Finding a crystal with a given band gap among crystals that contain silver

Which of 12 crystals that contain silver has a band gap of 2.719 eV, within 0.090 eV? The band gap is calculated for one candidate at a time, with HSE06 in VASP. Earlier calculations give the formation energy of each candidate. The table lists them.

\begin{tabular}{lrr}
\hline
candidate & structure & formation energy (eV/atom) \\
\hline
Sc4CuAg3O8 & R-3m & -2.46 \\
AlGaAg2S4 & I-4 & -0.76 \\
AlAgSe2 & P-4m2 & -0.74 \\
ZnCuAgSiSe4 & I-4 & -0.51 \\
GaInCd4Ag2Se8 & Amm2 & -0.66 \\
InCd2AgSe4 & I-42m & -0.66 \\
AlAgTe2 & P-4m2 & -0.47 \\
Ag2MoO4 & spinel & -1.22 \\
AlAgS2 & P-4m2 & -0.86 \\
Ag2HgGeSe2S2 & Fmm2 & -0.29 \\
Ag2HgSiTe3S & Cm & -0.25 \\
MgCuAgSiSe4 & I-4 & -0.66 \\
\hline
\end{tabular}

Earlier results for crystals that contain silver help here. In these, the band gap is mostly smaller when the formation energy is higher. We begin with Ag2HgGeSe2S2 and get 0.852 eV. The result is below the target. We pick a crystal with a lower formation energy. This is Ag2MoO4, at −1.22 eV/atom. It gives 3.650 eV. Draw a straight line through the last two results. It meets the target at a formation energy of about −0.91 eV/atom. So we try AlAgS2, whose formation energy is −0.86 eV/atom. It gives 2.720 eV. This crystal fits. The search stops here.